## Screening crystals that contain lithium by band gap on the k-point mesh

Question: which of these 11 crystals that contain lithium reaches a band gap on the k-point mesh of 2.77 eV, within 0.10 eV? We answer it with PBE+U in VASP, one candidate per run. Zero stands for any gap under 0.1 eV.

Earlier calculations give the formation energy of each candidate. The table lists them.

```
candidate     structure  formation energy (eV/atom)
LiMnCu2F7           P-1                       -2.31
LiMn3CrO8           R3m                       -2.03
CaLiMnF6             Cc                       -3.38
Sr2LiCo3O6         Fmmm                       -1.98
Li4FeCu3F12         P-1                       -2.48
LiTaCoO4         P4_322                       -2.61
Li2Co5Si4O14        P-1                       -2.36
LiV6O15              Cm                       -2.33
LiEuIr             Pnma                       -0.09
Li2VF5             C2/c                       -3.23
Li2MnInF7          Imma                       -2.91
```

Earlier results for crystals that contain lithium show a pattern. Those with a higher formation energy mostly have a smaller band gap on the k-point mesh. This guides our choice.

1. The search begins with LiTaCoO4, which gives 3.05 eV.
2. The value is above the target. So the next crystal should have a higher formation energy. Li2Co5Si4O14 has -2.36 eV/atom, and it gives 2.81 eV.

So this crystal is the one we wanted. We stop.